### Adjusting biaxial strain in the (001) plane to reach a chosen mean nearest-neighbour distance in CaMgAl8Co2 (Cmmm)

Goal: a mean nearest-neighbour distance of 2.476 Å (tolerance 0.001 Å) for CaMgAl8Co2 (Cmmm), by adjusting the biaxial strain in the (001) plane. Method: LDA in CP2K. I can only run calculations at the following settings: -1, 0, +1 and +2 %.

I began with a run at +1 %, which gave 2.485 Å. So far the result is too high. It is known that stretching a crystal usually moves its atoms apart. On that basis I continued with -1 %, which gave 2.466 Å. A straight line through the last two runs reaches the target at about +0.1 %. The nearest available setting is 0 %, which gave 2.476 Å. The result lies within the tolerance of the target, so no further runs are needed.

Below I list the complete set of runs described so far, ordered as they were made.

| strain (%) | mean nearest-neighbour distance (Å) |
|---|---|
| 1 | 2.485 |
| -1 | 2.466 |
| 0 | 2.476 |